### Locating the biaxial strain in the (0001) plane that yields a desired minimum optical phonon frequency for NiS (NiAs type)

The aim is a minimum optical phonon frequency of 64 cm⁻¹ (tolerance 3 cm⁻¹) for NiS (NiAs type), to be reached by varying the biaxial strain in the (0001) plane. Calculations use r2SCAN in the unnamed code. Runs can be carried out only at 0, +1.2, +2.4 and +3.6 %, with no intermediate settings.

At 0 %, the initial calculation yields 100 cm⁻¹. The opening run at the edge of the range produced a value that is too high. With one side excluded, the search continues at +2.4 %, which yields 66 cm⁻¹. This value falls inside the tolerance, which concludes the search.